Which share of Si replaced by Sn gives SiC (zinc blende) a bulk modulus of 135 GPa within 4 GPa? Runs with PBEsol in VASP answer this. Only the settings 0, 25, 50, 75 and 100 % are available for runs.

Run 1 at 25 %: 196 GPa. Too high, direction unknown from one run. Second run at 50 % gives 175 GPa. A straight line through the last two results points to about 98 %. The nearest setting, 100 %, gives 135 GPa. That matches 135 GPa within tolerance, and the search stops here, after three runs.